### Share of S replaced by Se required for a target volume per atom in LaS (rock salt)

Calculations with PBE in VASP are used to find the share of S replaced by Se at which LaS (rock salt) has a volume per atom of 26.3 Å³, within 0.2 Å³. Calculations can be carried out at 0, 33.3, 66.7 and 100 % and at no other settings.

At 0 %, a value of 25.4 Å³ is obtained in the first run. The first run was made at one end of the available settings, and its value was too low. Only settings on one side remain, so 66.7 % was run next. It gave 27.4 Å³.

A straight line through the last two runs reaches the target at about 30 %. The nearest available setting, 33.3 %, gives 26.4 Å³. The tolerance is met, and the search is concluded after three runs.